Searching crystals of space group R3m for a target volume per atom

Using SevenNet-l3i5 in SevenNet, candidates from 13 crystals of space group R3m are calculated one after the other until one has a volume per atom within 0.70 Å³ of 21.50 Å³. Already available for every candidate is the mean atomic mass, listed here.

| candidate | mean atomic mass (u) |
|---|---|
| Al2Ga3AsP4 | 46 |
| MnFeSeS | 55 |
| Ga7Sb2As5 | 79 |
| In5SbAs3P | 95 |
| Li4CuAgSb2 | 55 |
| SiGe13 | 69 |
| Y3GaInN5 | 52 |
| AlAgAu | 111 |
| Ge4Sn5Pb | 109 |
| Si4Ge | 37 |
| Li2Ta3MnO8 | 53 |
| Al2SbAs | 63 |
| Sr3CaAl6O13 | 29 |

Previous data on crystals of space group R3m link a higher mean atomic mass to a larger volume per atom in most cases, and that steers which candidate comes next. Ge4Sn5Pb is calculated first and gives 31.49 Å³. The result lies above the target, so the search moves to a lower mean atomic mass. SiGe13, at 69 u, gives 23.46 Å³. Above target, so the next pick is Al2SbAs, whose mean atomic mass, 63 u, is lower. Result: 27.08 Å³. The result for Al2SbAs moved away from the target, against the rule of thumb, so mean atomic mass is not all that counts. The search goes on. With the value too high, Si4Ge comes next for its lower mean atomic mass of 37 u, and it gives 21.03 Å³. That matches the target within tolerance, and the search ends with this crystal.